# Which of the films that contain cadmium has the wanted ionisation energy?

Which of 13 films that contain cadmium has an ionisation energy of 5.053 eV, within 0.050 eV? We calculate the ionisation energy with PBEsol in VASP, one candidate at a time. The table below gives the band gap for each candidate, taken from earlier calculations.

```
candidate            crystal structure                    film  band gap (eV)
MgCd2S3(11-20)                    P3m1                   4.1 Å          2.525
CdTe(110)                  zinc blende                   7.0 Å          1.502
Cd2SeS(11-20)                     P3m1                  10.5 Å          1.517
Cs2MgCdBr6(10-10)                P-3m1                  19.7 Å          3.308
CdSiN2(11-20)                      R3m                   7.8 Å          0.537
CdHgTeS(11-20)                    P3m1                   6.5 Å          1.479
Mg2Zn3CdO6(10-10)                 P31m                   9.9 Å          1.567
Zn5Cd3Sn2O10(11-20)                  –  8 Å, Sn at the surface          1.360
CdPb3S4(11-20)                    R-3m                  10.2 Å          0.566
CdPbTe2(11-20)                    R-3m                   8.8 Å          0.511
ZnCdHg4Se6(010)                     Cm                  12.8 Å          0.509
CdSb(010)                         Pbca                   8.3 Å          0.569
CdSnAs2(11-20)                    R-3m                   4.0 Å          1.122
```

Among films that contain cadmium, a larger band gap has mostly gone with a higher ionisation energy in earlier results. This guides which candidate to try next. CdHgTeS(11-20) is the first candidate. Its result is 5.478 eV. Because the last result is too high, the next choice is CdSb(010), a crystal with a smaller band gap (0.569 eV). It gives 4.481 eV. We next take CdSnAs2(11-20), whose band gap of 1.122 eV is closest to the linear estimate of 1.091 eV from the last two results. It gives 5.085 eV. With this result inside the tolerance, the search stops here, after three runs.